**Exercise: screening crystals that contain rhenium by maximum zone-centre phonon frequency without LO shift**

Among 9 crystals that contain rhenium, one with a maximum zone-centre phonon frequency without LO shift of 685.46 cm⁻¹, within 30.00 cm⁻¹, is to be found. Candidates are calculated one by one with PBE in the unnamed code.

For each candidate, the mean nearest-neighbour distance is available from earlier calculations, as listed here.

| candidate | structure | mean nearest-neighbour distance (Å) |
|---|---|---|
| ReW3 | P2/m | 2.7319 |
| TiReSi | P-62m | 2.5161 |
| AgRe | CsCl type | 2.7416 |
| AuReO4 | I4_1/a | 1.8599 |
| AgRe2 | Cmmm | 2.7130 |
| TiRe2Mo | Heusler | 2.7058 |
| LiReO4 | Fd-3m | 1.7982 |
| ReTeS | F-43m | 2.5068 |
| CoRe2Si | F-43m | 2.5918 |

We can be guided by a trend seen before in crystals that contain rhenium: those with a larger mean nearest-neighbour distance mostly have a lower maximum zone-centre phonon frequency without LO shift.

1. For the first candidate, AgRe, we obtain a maximum zone-centre phonon frequency without LO shift of 191.78 cm⁻¹.
2. The value falls short, which points to a crystal with a smaller mean nearest-neighbour distance. For AuReO4 (mean nearest-neighbour distance 1.8599 Å) the calculation yields 913.34 cm⁻¹.
3. This is too high, so we turn to a crystal with a larger mean nearest-neighbour distance: ReTeS, with 2.5068 Å. It gives 434.64 cm⁻¹.

At this point the search stops without a match. From the results so far and the rule that guided the search, the crystal we want should have a mean nearest-neighbour distance between 1.8599 Å and 2.5068 Å, yet none of the untried candidates falls in that range. The closest result came from AuReO4, with 913.34 cm⁻¹.